The electron affinity of CdSe (zinc blende) is to be brought to 3.81 eV, within 0.03 eV, by adjusting the thickness of a film with (110) faces. All runs use PBE0@PBE in GPAW. Prior to these calculations, all structures were relaxed using r2SCAN. Only the settings 4.3, 6.5, 8.6 and 10.8 Å are accessible to the calculations.

Starting at 6.5 Å, the value obtained is 3.61 eV. Since the value is too low and the direction is not yet known, 10.8 Å is tried next. The result is 3.93 eV. As 6.5 Å and 10.8 Å bracket the target, the search continues at 8.6 Å, which lies between them. The value there is 3.82 eV. With this result inside the tolerance, the search stops.